We searched for the biaxial strain in the (001) plane that brought the mean nearest-neighbour distance of LiInTe2 (I-42d) to 2.8275 Å, within 0.0020 Å, using PBE calculations performed with GPAW 26.7.0. The grid of settings comprised 0, +1.5, +3 and +4.5 % only.

The initial setting was 0 %, giving 2.7917 Å. The value obtained so far was too low. Since stretching a crystal usually moves its atoms apart, the next run used +3 %, which gave 2.8273 Å. With this result inside the tolerance, the search ended.